Runs with r2SCAN in VASP are used to find the biaxial strain in the (001) plane at which AlGaAg2Se4 (I-4) reaches a strain normal to the plane of -2.33 %. A deviation of up to 0.20 % is accepted. The settings available for runs are -1.6, -0.8, +0.8 and +1.6 %, and no others.

First run: at +0.8 %, the value is -1.23 %.

The current value is too high. The next setting follows from physics, because a crystal that is stretched in a plane usually gets thinner across it. We choose +1.6 %. It yields -2.45 %.

This is close enough to the target of -2.33 %. The search is complete.

Between the runs, the interpolated setting for exactly -2.33 % is about +1.521 %.